A value of the biaxial strain in the (0001) plane is looked for at which the density of PdTe (NiAs type) lies within 0.010 g/cm³ of 9.171 g/cm³. The calculations are done in the unnamed plane-wave code with PBEsol. It should be kept in mind that runs are possible at -0.75, 0, +0.75 and +1.5 % and at no other settings.

A value of 9.242 g/cm³ is found in the first run, which is made at 0 %. A value that is too high has been obtained. As stretching a crystal usually lowers its density, the next run is made at +1.5 %. This run yields 9.097 g/cm³.

From the last two runs, a straight line gives about +0.73 % for the target. The closest available setting, +0.75 %, is chosen, and 9.171 g/cm³ is found. The required accuracy has been reached, and the search is finished with three runs.